What biaxial strain in the (100) plane brings GaAlN2 (Cm) to the wanted effective hole mass

Problem: find the biaxial strain in the (100) plane for which the effective hole mass of GaAlN2 (Cm) is 0.55 mₑ, within 0.01 mₑ. Method: calculations with LDA, carried out in SIESTA 5.4.2. The geometry of each crystal was taken from a previous relaxation with r2SCAN. Only the settings -0.75, 0, +0.75 and +1.5 % are available for the runs, so the answer has to be one of these.

The search begins with a run at 0 %, which gives 0.58 mₑ. Since the result is too high and one point alone does not give a direction, a second run follows at +1.5 %. The result is 0.53 mₑ. A straight line through the last two runs reaches the target at about +0.90 %. The nearest available setting is +0.75 %, which gives 0.55 mₑ. This meets the target of 0.55 mₑ within the tolerance, and the search ends.